Which of 8 crystals of space group P3m1 had a maximum zone-centre phonon frequency without LO shift of 643 cm⁻¹, within 10 cm⁻¹? We calculated one candidate after another with SevenNet-l3i5 in SevenNet. From earlier calculations, the candidates had the following values of bulk modulus:

| candidate | bulk modulus (GPa) |
|---|---|
| ZrHfVN3 | 226 |
| Mg3Cd3SeS5 | 52 |
| AuPdSnSb | 86 |
| NbMo3CN3 | 343 |
| Si7PbC8 | 198 |
| Mg4TeSeS2 | 45 |
| Ti3Ta3Al2C4 | 184 |
| Mg4MnS5 | 57 |

The choice was guided by earlier results for crystals of space group P3m1: a higher bulk modulus mostly went with a higher maximum zone-centre phonon frequency without LO shift.

The search began with Mg3Cd3SeS5, at 350 cm⁻¹. Too low: the next choice was Ti3Ta3Al2C4, whose bulk modulus was higher at 184 GPa. The result was 645 cm⁻¹. This was the crystal the search had been looking for, found after two runs.